It was to be determined at which biaxial strain in the (001) plane the density of MnRu3O8 (C2/m) comes to 6.232 g/cm³ within 0.010 g/cm³. Calculations were performed with UPET 0.3.1 at the PET-OMat-S level. Runs are available at -1.5, 0, +1.5 and +3 % only.

The first run, at +3 %, gave 6.157 g/cm³.

A value that is too low has been obtained up to this point. Since stretching a crystal usually lowers its density, the setting 0 % is selected next, and the result is 6.298 g/cm³.

Drawing a straight line through the last two points yields about +1.4 % for the target. The next run was therefore performed at +1.5 %, giving 6.227 g/cm³.

The tolerance is met, and the search is concluded with three runs in total.